## Control of the thickness of a film with (11-20) faces to set the minimum direct gap of Cd2SeS (P3m1)

We determine the thickness of a film with (11-20) faces at which the minimum direct gap of Cd2SeS (P3m1) reaches 1.492 eV within 0.040 eV, using PBEsol calculations in VASP. Calculations are available only at the following settings: 4.2, 6.3, 8.4 and 10.5 Å.

An initial run at 4.2 Å gives 2.266 eV. An extreme setting was tried first. Its result was too high, which leaves only the settings on one side of it. Of these, 8.4 Å is run next and gives 1.719 eV. The target is not yet reached, though the direction is correct. At 10.5 Å the result is 1.517 eV. This agrees with the target within the tolerance. The search ends after three runs.